Question: at which strain along [1-100] under uniaxial stress does the volume per atom of Co3Ni2Si10 (R-3m) reach 12.63 Å³, within 0.01 Å³? Calculations with r2SCAN in the unnamed plane-wave code answer it. Runs are available only at -3, -2, -1 and 0 %.

At -1 %, the first run gives 12.59 Å³. Current value: too low. It is known that stretching a crystal usually gives it more volume. That points to 0 %, which gives 12.63 Å³. This is within the tolerance. The search ends.